# Net spin moment per atom across crystals that contain lanthanum: a targeted search

This experiment searches 13 crystals that contain lanthanum for a net spin moment per atom of 2.04 μB, with a tolerance of 0.03 μB. The net spin moment per atom of each candidate is obtained separately with PBEsol in FLEUR. Structural relaxation preceded these calculations and was done with PBE.

The table below lists the density of states near the Fermi level of each candidate, taken from earlier calculations.

```
candidate           DOS within 0.2 eV of the Fermi level (states/eV per atom)
La2AlRuO6 (P4/mmm)                                                      0.372
LaNi5 (P6/mmm)                                                          1.056
LaFePtSn2 (I-4m2)                                                       0.927
La2AlNiO6 (R-3)                                                         0.294
LaCrGe3 (P6_3/mmc)                                                      0.388
LaCo2P2 (I4/mmm)                                                        0.731
La2FeMoPb2 (P-4m2)                                                      1.429
LaYFe2O6 (P4/mmm)                                                       0.486
LaMn2Si2 (I4/mmm)                                                       0.621
LaFeSi (I4_1md)                                                         1.256
La2AlCoO6 (P4/mmm)                                                      0.366
LaMnSbO (P4/nmm)                                                        0.662
LaNd (R-3m)                                                             7.862
```

Within crystals that contain lanthanum, the density of states near the Fermi level and the net spin moment per atom have so far tended to rise together, those with a higher density of states near the Fermi level mostly having a larger net spin moment per atom. This informs the selection. The calculation of La2AlRuO6, as first candidate, yields 0.00 μB. Below target. Next: LaNd, higher density of states near the Fermi level (7.862 states/eV per atom). Result: 2.04 μB. This crystal is therefore the one sought, and no further candidates are examined.